For Ga2In2Se3S (P3m1), the strain along [11-20] under uniaxial stress is sought at which the minimum direct gap equals 0.56 eV, within 0.01 eV. Calculations with PBE+D3(BJ), carried out in the unnamed code, provide the answer. The available settings are restricted to -3, -2, -1 and 0 %, and no intermediate values can be computed.

The initial run is made at 0 %. It gives 0.44 eV.

The next run uses -2 % and gives 0.56 eV. It was chosen because the first run, at a setting at one end of the range, had given a value that was too low, which left only settings on one side. The result is thus close enough to the target, and the search is complete after two runs.